The question here is which of 11 films with (11-20) faces has an ionisation energy of 5.460 eV, within 0.070 eV. The ionisation energy is calculated with PBE in VASP, one candidate at a time. From earlier calculations, the band gap of each candidate is already known. Here they are:

```
candidate,crystal structure,film,band gap (eV)
SnPbO2(11-20),R3m,7.6 Å,1.4
CuAgBr2(11-20),R3m,8.4 Å,1.0
Zn2TeS(11-20),R3m,8.2 Å,1.8
Ge(11-20),P6_3/mmc,"4.1 Å, H-capped",2.6
AlGa4As5(11-20),R3m,6.1 Å,0.3
Ga4InSb5(11-20),R3m,4.5 Å,1.0
Si3Sn(11-20),P3m1,"8.1 Å, H-capped",1.5
LaY4N5(11-20),R-3m,7.0 Å,0.9
SiGe(11-20),wurtzite,"9.9 Å, H-capped",1.4
LiGaS2(11-20),R3m,7.2 Å,3.0
RbTlSnF6(11-20),P3m1,9.3 Å,4.8
```

Earlier results for films with (11-20) faces show that those with a larger band gap mostly have a higher ionisation energy, so I used that to guide the choice.

The first calculation, for Ga4InSb5(11-20), gave 4.830 eV. Too low, so the search moved to a larger band gap. The next candidate, Zn2TeS(11-20) with 1.8 eV, gave 5.502 eV. That matches the target of 5.460 eV within the tolerance, so this is the crystal I was looking for. It took two runs to find it.